Finding the pressure that gives Al2GaInN4 (P-6m2) the wanted minimum direct gap

We looked for the pressure at which the minimum direct gap of Al2GaInN4 (P-6m2) comes to 1.993 eV, give or take 0.010 eV. All runs were done with PBE+D3(BJ)-ATM in the unnamed plane-wave code. We only have calculations at 0, 2, 4, 6 and 8 GPa, so those are the settings to choose from.

Starting at 0 GPa, we get 1.701 eV. At the end of the range, the first run gave a value that is too low. That leaves settings on one side only. Next is 4 GPa, which gives 1.870 eV. A straight line through the last two runs reaches the target at about 6.9 GPa. The nearest available setting is 6 GPa, which gives 1.935 eV. The last two points, joined by a straight line, hit the target at about 7.8 GPa. At 8 GPa, the nearest setting on offer, the result is 1.996 eV. That is within the tolerance, so the search stops here.